**Cu10Hg2Sb4S13 (I-42m) and the biaxial strain in the (001) plane needed for a target density**

We look for the biaxial strain in the (001) plane that brings the density of Cu10Hg2Sb4S13 (I-42m) to 5.805 g/cm³, within 0.006 g/cm³, using SevenNet-l3i5+D3(BJ) calculations in SevenNet. Only the settings -2, -1, 0, +1 and +2 % are available for calculation.

At +2 %, the calculation returns 5.720 g/cm³. The value so far is too low. Since stretching a crystal usually lowers its density, the next run moves to 0 %, which gives 5.776 g/cm³.

Fitting a straight line to the last two runs, we expect the target at about -1.0 %. The run at -1 %, the nearest setting, returns 5.807 g/cm³. This one is within the tolerance, and the search finishes.

Here are all the runs, in the order they were made.

\begin{tabular}{lr}
\hline
strain (\%) & density (g/cm³) \\
\hline
2 & 5.720 \\
0 & 5.776 \\
-1 & 5.807 \\
\hline
\end{tabular}